## Determination of the share of Cd replaced by Hg yielding a specified density for ZnCd5Te3Se3 (Cm)

Calculations with SevenNet-l3i5 in SevenNet 0.13.0 were used to find the share of Cd replaced by Hg at which ZnCd5Te3Se3 (Cm) attains a density of 6.651 g/cm³, within 0.070 g/cm³. Only the values 0, 20, 60, 80 and 100 % can be sampled in the calculations.

The search was begun at 0 %, where 5.400 g/cm³ was obtained. With the first run placed at the end of the range and its value found to be too low, the settings on one side were excluded. The calculation at 20 % followed and gave 5.756 g/cm³. The change was in the correct direction but insufficient. A run at 80 %, further along, gave 6.819 g/cm³. As the target is bracketed by 20 % and 80 %, the next calculation was carried out at 60 %, which gave 6.471 g/cm³. No setting was found to meet the target. Results for 60 % and 80 %, which are adjacent among the available settings, enclose 6.651 g/cm³, yet both lie outside the tolerance. Linear interpolation places the target near 70 %. The closest result, 6.819 g/cm³, was obtained for 80 %.

A complete list of the runs, arranged in order of execution, is given in the following table.

```json
[
  {"share replaced (%)": 0, "density (g/cm³)": 5.400},
  {"share replaced (%)": 20, "density (g/cm³)": 5.756},
  {"share replaced (%)": 80, "density (g/cm³)": 6.819},
  {"share replaced (%)": 60, "density (g/cm³)": 6.471}
]
```